# Candidates among crystals that contain boron with a prescribed minimum direct gap

Which of 8 crystals that contain boron has a minimum direct gap of 1.149 eV, within 0.100 eV? Candidates were calculated one after another with LAK in VASP. Values of the formation energy from earlier calculations are available for all candidates and are collected in the table below.

| candidate | formation energy (eV/atom) |
|---|---|
| Al2In3BN6 (P3m1) | -0.43 |
| InB2PN2 (P3m1) | -0.13 |
| In3BN4 (R-3m) | 0.61 |
| AlB2PN2 (P3m1) | -0.67 |
| BN (wurtzite) | -1.26 |
| Al2GaB3N6 (P3m1) | -0.89 |
| GaB2PN2 (P3m1) | -0.43 |
| AlBAsN (R3m) | -0.63 |

Earlier results for crystals that contain boron show that those with a higher formation energy mostly have a smaller minimum direct gap, and this trend guided the choice of candidates.

The first candidate, AlBAsN, gives a minimum direct gap of 1.351 eV. With the value above the target, we turned to Al2In3BN6, whose formation energy is higher at -0.43 eV/atom, giving 1.174 eV. Since its value matches the target of 1.149 eV within the tolerance, this crystal is the one that was looked for.